## Adjusting the biaxial strain in the (001) plane to obtain a chosen band gap for YSc2In2N5 (Cm)

In this section I look for the biaxial strain in the (001) plane that brings the band gap of YSc2In2N5 (Cm) to 1.07 eV, within 0.01 eV, with calculations done in VASP 6.6.1 at the PBE level. Only the settings -3, -2, -1 and 0 % were available for the runs.

At 0 %, the first calculation gives 1.23 eV. Run one used an end setting and came out too high. That leaves settings on one side only. Next is −2 %, which gives 1.13 eV. A straight line through the last two runs reaches the target at about −3.2 %, so the next run was made at the nearest available setting, −3 %, which gives 1.08 eV. This value is sufficiently close to the target, and so no further runs were needed.